The aim is to find the strain along [1-100] under uniaxial stress at which Si3Ge2Sn (P3m1) has a volume per atom of 23.44 Å³, to within 0.01 Å³. The runs use PBEsol in GPAW. We can only run the calculations at 0, +0.75, +1.5 and +2.25 %.

Run one is at +1.5 %. It gives 23.34 Å³.

The value so far is too low. Since stretching a crystal usually gives it more volume, we move to +2.25 %, which gives 23.44 Å³.

This is within the tolerance, so the search ends here.